This search uses PBEsol in FLEUR to find out at which pressure the band gap of ZnS (wurtzite) comes to 2.6 eV, within 0.1 eV. For this, the options are 0, 2.5, 5 and 10 GPa, with nothing outside that list.

The first run, at 0 GPa, gives 2.2 eV. Run one used an extreme setting, and its value was too low. That leaves settings on one side only, and 5 GPa comes next, giving 2.4 eV. Using a straight line through the two latest runs, the estimate is about 10.0 GPa. The nearest setting available is 10 GPa. Result: 2.6 eV. That is within tolerance of the target, so the search stops here after three runs.